Determination of the pressure yielding a specified Fermi velocity for MoB2 (P6/mmm)

Calculations with PBEsol in VASP 6.6.1 were used to find the pressure at which MoB2 (P6/mmm) attains a Fermi velocity of 6.568 ×10⁵ m/s, within 0.020 ×10⁵ m/s. Calculations can be performed only at the following settings: 0, 4, 8, 12 and 16 GPa.

The search was begun at 4 GPa, where 6.664 ×10⁵ m/s was obtained. The result exceeds the target. Since one run cannot indicate the direction, a further run was made at 8 GPa, which yielded 6.751 ×10⁵ m/s.

A straight line through the last two runs reaches the target at about -0.4 GPa. The nearest available setting, 0 GPa, gave 6.572 ×10⁵ m/s. The target of 6.568 ×10⁵ m/s was thus met within the tolerance, and no further runs were made.